Among 11 crystals of four elements, one with a formation energy of -2.8197 eV/atom is sought. The tolerance is 0.1000 eV/atom. Candidates are calculated one after the other with SCAN+rVV10 in VASP.

The volume per atom of every candidate is known from earlier calculations. It is listed below.

```
candidate	structure	volume per atom (Å³)
AlGaIn4N6	P3m1	13.88
Al4SbAs2P	P-42m	23.60
MgCd2SeS2	Imm2	25.16
Hf2FeNiO6	R3	11.20
AlGaTlP3	P3m1	22.23
Zr2Hf2C3N	R-3m	12.41
Zr2Ti2C3N	R-3m	11.38
Bi4Te4SeS	P2/m	32.08
Ca2TiPtO6	I4/m	11.34
Ba2LuSbO6	Fm-3m	14.48
SrMnSO6	P312	11.57
```

Earlier results cover crystals of four elements. In them, a higher formation energy usually accompanies a larger volume per atom. That trend guides which candidate comes next.

1. The opening candidate is MgCd2SeS2, with a result of -1.0227 eV/atom.
2. The result is too high. Next comes Zr2Hf2C3N, with a smaller volume per atom of 12.41 Å³. Its value is -1.3617 eV/atom.
3. This lies above the target. The search moves to a smaller volume per atom. The candidate is Hf2FeNiO6 (11.20 Å³), and it gives -2.8183 eV/atom.

This is the crystal sought. The search is complete.